For MgSnN2 (P3m1) we set out to find the pressure at which its maximum zone-centre phonon frequency without LO shift reaches 679.8 cm⁻¹, within 3.0 cm⁻¹, by calculation with PBEsol in VASP 6.6.1. Our runs are restricted to 0, 5, 10 and 20 GPa, which means any answer must come from among these points.

At 0 GPa, the first calculation returned 657.9 cm⁻¹. Since the first result was too low and had come from a setting at the edge of the range, every remaining candidate lay on a single side of it. The search moved to 5 GPa, and this run gave 677.8 cm⁻¹. This lies within the tolerance, so the search ended here after two runs.